This search looks for the pressure at which BeSe (zinc blende) reaches a maximum zone-centre phonon frequency without LO shift of 627.4 cm⁻¹, within 7.0 cm⁻¹. I ran the calculations with GFN1-xTB in tblite. Calculations can be carried out at 0, 5, 10 and 20 GPa and at no other setting.

I began with a run at 0 GPa, which gave 553.3 cm⁻¹.

Because the first result was too low at the extreme setting, only one side of the range is left to search. I took 5 GPa next and obtained 592.7 cm⁻¹.

From a straight line through the last two runs I expected the target near 9.4 GPa. The run at 10 GPa, the nearest setting, gave 628.8 cm⁻¹.

The result lies within the tolerance of the target, so no further runs are needed.